Finding the share of O replaced by S that sets the Debye temperature of SrO (rock salt)

This search looks for the share of O replaced by S at which SrO (rock salt) has a Debye temperature of 442.7 K, within 5.0 K. Each run uses PBEsol in Quantum ESPRESSO. Runs are available only at 0, 25, 50, 75 and 100 %.

Run one is at 25 % and gives 402.4 K. This lies below the target. A single run cannot show the trend, so the next run is at 50 %. The result is 374.7 K. The result moved away from the target. A run on the other side, at 0 %, gives 440.1 K. The search finished after three runs. The last result is within the tolerance.